Here 9 crystals of space group F-43m are searched for a density of states near the Fermi level of 0.352 states/eV per atom, within 0.020 states/eV per atom. MS-B86bl runs in VASP 6.6.1 take them one after another. The volume per atom of every candidate is known from earlier calculations and listed below.

```
candidate  volume per atom (Å³)
ZrNi4Sn                   13.47
TiAlCuPt                  14.32
ZrInNi4                   13.46
ZrZnNi4                   12.62
ZrNi4Cu                   12.34
ZrHfAl4                   17.53
HfTiAl4                   16.74
HfTaAl4                   16.45
TiAlCuRh                  13.92
```

In earlier results on crystals of space group F-43m, volumes per atom and densities of states near the Fermi level mostly move in opposite directions: a larger volume per atom, a lower density of states near the Fermi level. That guides the choice. HfTaAl4 comes first, with a density of states near the Fermi level of 0.456 states/eV per atom. Above target, so ZrHfAl4 is chosen for its larger volume per atom of 17.53 Å³. It yields 0.342 states/eV per atom. This is the crystal that was looked for.